# Locating a specified transverse speed of sound among crystals of two elements

Which of 8 crystals of two elements has a transverse speed of sound of 3.672 km/s within 0.100 km/s? Candidates are calculated one at a time with r2SCAN+SOC in the unnamed code. Known mean nearest-neighbour distances of the candidates, from earlier calculations, are as follows.

| candidate | structure | mean nearest-neighbour distance (Å) |
|---|---|---|
| TiPd3 | Cu3Au type | 2.753 |
| Si4Ge | C2/m | 2.362 |
| Si4Sn | C2/m | 2.393 |
| Al2Mo | P6/mmm | 2.586 |
| HfN | rock salt | 2.262 |
| CdTe | wurtzite | 2.839 |
| TiRu | CsCl type | 2.656 |
| CdSe | wurtzite | 2.655 |

Within crystals of two elements, earlier results link a larger mean nearest-neighbour distance to a lower transverse speed of sound in most cases. The selection relies on this.

Si4Ge is calculated first. Its transverse speed of sound is 4.726 km/s.

The last value is too high. Moving to a larger mean nearest-neighbour distance, the next candidate is Al2Mo, with 2.586 Å. It gives 3.735 km/s.

This crystal is the one sought. The search is complete.